Looking among 11 crystals of space group P3m1 that contain antimony for a maximum zone-centre phonon frequency without LO shift of 209 cm⁻¹ within 10 cm⁻¹. Maximum zone-centre phonon frequency without LO shift is calculated for one candidate at a time, with PBEsol in the unnamed plane-wave code.

Mean atomic mass is known for all candidates and listed here:

```
candidate	mean atomic mass (u)
Ga4Sb3As	89.89
AlGaIn2Sb4	101.67
NiAuSnSb	124.03
AlGa3Sb4	90.40
Al3Ga3SbAs5	65.54
Ga2BSbAs2	70.31
Ga3SbAs2	80.13
AlGaInSb3	96.13
AlIn5Sb3As3	99.26
Ga4B2Sb3As3	74.21
Al4SbAs2P	51.31
```

For crystals of space group P3m1 that contain antimony, earlier results link a higher mean atomic mass mostly to a lower maximum zone-centre phonon frequency without LO shift, which guides the next choice.

Beginning with Ga2BSbAs2, the result is 603 cm⁻¹. This is too high, so a crystal with a higher mean atomic mass is taken next: NiAuSnSb, whose mean atomic mass is 124.03 u. It gives 216 cm⁻¹. It is within tolerance, so this is the crystal sought.